At which pressure does MgSe (rock salt) reach a width of the top valence band of 4.19 eV, within 0.08 eV? We settle this with PBEsol calculations done in the unnamed plane-wave code. The setup allows runs at -1, 0, 18, 45 and 60 GPa only, and nothing in between.

The search begins at 0 GPa, with a result of 2.57 eV. That is too low, and one run does not tell us which way to go, so we made a second run at 18 GPa. It gives 3.21 eV. Drawing a straight line through the last two results puts the target at roughly 45.6 GPa. The next run was therefore at 45 GPa, the nearest available setting, and gives 3.85 eV. A linear estimate from the two most recent runs gives about 59.3 GPa. The nearest available setting is 60 GPa, which yields 4.13 eV. The value is within the tolerance, and we stopped the search at this point, after four runs in total.